Finding the right pressure for the minimum direct gap of Na2Te (antifluorite)

For Na2Te (antifluorite), we want a minimum direct gap of 2.328 eV (within 0.040 eV) and ask which pressure gives it. Calculations with PBEsol in Elk 10.4.9 were used to find out. The calculations could be done at 0, 2, 4 and 6 GPa only.

We started at 4 GPa and got 2.413 eV.

Since this is too high and we do not yet know which way the value changes, we also ran 2 GPa, which gives 2.230 eV. We could not find a setting that hits 2.328 eV within the tolerance. It sits between the results of the neighbouring settings 2 GPa and 4 GPa. Of these, 4 GPa comes closest with 2.413 eV. Drawing a straight line between them suggests the target would be reached at about 3.1 GPa.